## The biaxial strain in the (001) plane at which Ti2ZnPd (P4/mmm) reaches a target density

We determine the biaxial strain in the (001) plane for which the density of Ti2ZnPd (P4/mmm) equals 7.39 g/cm³ within 0.01 g/cm³, and we do so by running AM05 calculations in VASP 6.6.1. We can only run the calculations at -3, -2, -1 and 0 %.

We start at 0 % and obtain 7.36 g/cm³. The current value is too low, and stretching a crystal usually lowers its density. The next setting is therefore −1 %. It returns 7.39 g/cm³. This lies within the tolerance of the target, so the search ends after two runs.